One by one, 10 crystals of space group P4mm that contain platinum are calculated with MACE-MPA-0 in MACE, with the goal of finding a bulk modulus of 199 GPa within 3 GPa.

Each candidate's formation energy is known from earlier calculations. These values are shown below.

```
candidate    formation energy (eV/atom)
Ti2ZnPt                           -0.52
Mn2Fe3Ni4Pt                       -0.06
Ni2PdPt                           -0.02
Hf2ZnPt                           -0.58
Al5Co2PtRu2                       -0.71
CoNi2Pt                           -0.02
Zr2ZnPt                           -0.55
Fe3PdPt                           -0.09
Fe3Ni3Pt2                         -0.13
FeCo3Ni3Pt                        -0.04
```

For crystals of space group P4mm that contain platinum, earlier results indicate that the bulk modulus is mostly higher where the formation energy is higher. This relation helps in choosing which candidate to try. The first candidate is Ti2ZnPt, and its bulk modulus comes out as 135 GPa. This is too low, so a crystal with a higher formation energy is chosen next: Ni2PdPt, with a formation energy of -0.02 eV/atom. It gives 206 GPa. Fitting a straight line to the last two results places the target at a formation energy of about -0.07 eV/atom. Among those left, Mn2Fe3Ni4Pt with -0.06 eV/atom comes closest, and the calculation returns 145 GPa. As the value is too low, the next candidate should have a higher formation energy. For FeCo3Ni3Pt, with -0.04 eV/atom, the calculation gives 201 GPa. The search thus ends with this crystal, which matches the target of 199 GPa within the tolerance. In total it took four runs.